This work finds, by PBEsol calculations with ABINIT 10.8.3, the shear strain between [001] and [110] for which the minimum direct gap of AlSb (zinc blende) equals 1.19 eV to within 0.03 eV. Within this study, simulations are restricted to 0, +1.8, +3.6 and +5.4 %.

We start at 0 % and obtain 1.45 eV. Starting from the outermost setting produced a result that was too high. This leaves one side of the range, and +1.8 % is tried next, giving 1.37 eV.

Linear estimation from the last two points suggests about +5.9 %, so +5.4 % is run next, yielding 1.14 eV. The target lies between the results at +1.8 % and +5.4 %, so +3.6 % is next. It gives 1.27 eV. The search ends without a match. Results for +3.6 % and +5.4 %, which are adjacent settings, bracket the target of 1.19 eV, but both fall outside the tolerance. Of the two, +5.4 % comes closest at 1.14 eV. Linear interpolation places the target near +4.7 %.